Screening crystals that contain tantalum for a given density

Among 9 crystals that contain tantalum, a crystal with a density of 9.7 g/cm³ is sought, with a tolerance of 0.2 g/cm³. Each candidate is calculated in turn, using PBEsol in VASP. The table below gives the known mean atomic mass for every candidate.

| candidate | structure | mean atomic mass (u) |
|---|---|---|
| TiTaPb2O6 | P4/mmm | 73.92 |
| TaNbSi2C4 | P-42m | 47.26 |
| Ta3Co3SiGe2 | P-62m | 99.22 |
| TaMo5 | P4/mmm | 110.12 |
| Li4Hf2TaV | Pmm2 | 77.08 |
| Ba2TaAsO6 | P4/mmm | 62.65 |
| Ti2TaVO8 | Pmm2 | 37.97 |
| TiTaCo12W2 | Amm2 | 81.48 |
| HfTa7N8 | Cmmm | 97.32 |

Among crystals that contain tantalum, a higher mean atomic mass mostly goes with a higher density, as earlier results show. The search uses this to choose the next candidate.

1. The first candidate, HfTa7N8, gives 15.3 g/cm³.
2. Since the result lies above the target, a crystal with a lower mean atomic mass is taken next: TaNbSi2C4, at 47.26 u, which gives 6.4 g/cm³.
3. A straight line through the last two points indicates a mean atomic mass of about 65.82 u, and Ba2TaAsO6, whose mean atomic mass of 62.65 u is the nearest among the rest, returns 7.5 g/cm³.
4. Since the result is too low, TiTaPb2O6 is chosen next for its higher mean atomic mass of 73.92 u. It yields 9.7 g/cm³.

This crystal is therefore the one that was sought.